**Biaxial strain in the (100) plane as a control on the in-plane stress of ZrHf3Se3S5 (Cm)**

We ask at which biaxial strain in the (100) plane the in-plane stress of ZrHf3Se3S5 (Cm) reaches 1.205 GPa, within 0.200 GPa, and answer with PET-OMat-S+D3(BJ) calculations in UPET. Runs are available at -1, -0.5, +0.5 and +1 % and at no other setting.

A first calculation at +0.5 % gives 0.739 GPa. The value so far is too low. Since more stretching needs more tensile stress, the search moves to +1 %, which gives 1.489 GPa. Settings +0.5 % and +1 % are neighbours, and their results enclose the target of 1.205 GPa. Neither result lies within the tolerance, so the search stops without a match. The nearest result belongs to +1 % (1.489 GPa), and a straight line between the two reaches 1.205 GPa at roughly +0.81 %.